The search looks among 14 crystals that contain tellurium for one with a maximum zone-centre phonon frequency without LO shift of 226.74 cm⁻¹, within 8.00 cm⁻¹. Each candidate is calculated in turn with Stillinger-Weber in LAMMPS 22 Jul 2025. Earlier calculations give the bulk modulus of each candidate. The table below lists them.

```
candidate     structure  bulk modulus (GPa)
Cd2HgTe2Se         Imm2                  46
Hg2TeSe            P3m1                  46
Hg6TeSe3S2         P3m1                  54
Hg5Te3Se2            Cm                  46
Cd6Te3SeS2           Cm                  49
Zn4HgTe5            R3m                  50
Zn5TeS4           I-4m2                  88
Cd4Te2SeS          P3m1                  48
Hg5TeSeS3           R3m                  58
Cd4Hg2Te3Se3       P3m1                  47
Zn6CdTe4Se3         R3m                  64
Zn6Te3Se2S           Pm                  79
Hg4Te2SeS            Cm                  49
Hg3TeS2            P3m1                  56
```

Earlier results for crystals that contain tellurium show that those with a higher bulk modulus mostly have a higher maximum zone-centre phonon frequency without LO shift. This trend guided the choice of candidates. First, Zn6Te3Se2S is tried. It gives a maximum zone-centre phonon frequency without LO shift of 415.60 cm⁻¹. The result is too high. The next crystal, Cd2HgTe2Se, has a lower bulk modulus of 46 GPa. It yields 228.01 cm⁻¹. The crystal meets the condition. The search took two runs.